The aim was to find the pressure at which Al3CoNiCu (Cmcm) attained a lattice parameter c of 8.363 Å within 0.007 Å. Calculations were performed with r2SCAN in the unnamed plane-wave code. Only the settings 0, 3, 6 and 9 GPa were available for the calculations.

A first calculation was performed at 6 GPa and yielded 8.263 Å.

Because pressure usually shortens the lattice parameters and the last result was too low, the search proceeded to 0 GPa. This run gave 8.364 Å. This value fell within the tolerance, so the search was concluded after two runs.